The question is at which biaxial strain in the (0001) plane the mean nearest-neighbour distance of Ge2Sb2Te5 (P-3m1) reaches 3.0028 Å. A tolerance of 0.0040 Å is allowed. Calculations with rev-vdW-DF2 in CP2K answer it. Only the following settings can be computed: -3, -1.5, 0, +1.5 and +3 %.

The search begins at 0 %. This gives 3.0385 Å.

The value so far is too high. We know that stretching a crystal usually moves its atoms apart. The next setting is therefore -3 %. It gives 3.0042 Å. The result is close enough to 3.0028 Å. No further run is needed.